## Finding the biaxial strain in the (10-10) plane at which ZnSiN2 (P3m1) reaches a target density

Question: at which biaxial strain in the (10-10) plane does the density of ZnSiN2 (P3m1) reach 4.710 g/cm³, within 0.010 g/cm³? Calculations with PBEsol in Quantum ESPRESSO 7.5 answer it. Runs are possible only at -1, 0, +1 and +2 %.

We start at 0 % and get 4.839 g/cm³. The current result is too high. It is known that stretching a crystal usually lowers its density. This points to +1 %, which gives 4.775 g/cm³.

By a straight line through the two latest runs, the target falls at about +2.0 %. The closest setting, +2 %, yields 4.711 g/cm³. The result is close enough to the target of 4.710 g/cm³. The search stops here.